**Searching films that contain zinc for a target minimum direct gap**

We want to find, among 11 films that contain zinc, one with a minimum direct gap of 1.212 eV, give or take 0.050 eV. Candidates are calculated one after another with PBEsol+D3(BJ) in SIESTA. Earlier calculations provide the mean nearest-neighbour distance for every candidate, shown here.

| candidate | crystal structure | film | mean nearest-neighbour distance (Å) |
|---|---|---|---|
| Zn3Cd2S5(11-20) | R3m | 7.8 Å | 2.3313 |
| Mg4ZnO5(001) | Immm | 7.4 Å | 2.0427 |
| ZnHgF4(100) | Cmmm | 3.5 Å | 2.1076 |
| CdZnS2(11-20) | P3m1 | 7.9 Å | 2.3444 |
| MgZnO2(11-20) | P3m1 | 6.5 Å | 1.9179 |
| Zn3SeS2(010) | Imm2 | 11.6 Å | 2.3136 |
| ZnCdSe2(11-20) | R3m | 4.1 Å | 2.4478 |
| ZnSe(110) | zinc blende | 8.0 Å | 2.4181 |
| ZnO(100) | P4_2/mnm | 11.0 Å | 1.9028 |
| ZnCdO2(100) | Pmn2_1 | 10.2 Å | 1.9926 |
| Zn2AsBr(11-20) | R3m | 6.1 Å | 2.4027 |

Previous results for films that contain zinc point to a trend: a larger mean nearest-neighbour distance mostly comes with a larger minimum direct gap. The search follows this trend.

For CdZnS2(11-20), the first candidate, the calculated minimum direct gap is 2.406 eV. Since the value is too high, a crystal with a smaller mean nearest-neighbour distance comes next. That is MgZnO2(11-20), at 1.9179 Å, and it yields 2.323 eV. The result is too high. Choosing a smaller mean nearest-neighbour distance, we take ZnO(100), whose mean nearest-neighbour distance is 1.9028 Å, and get 1.230 eV. This is the crystal we were looking for, so the search ends here.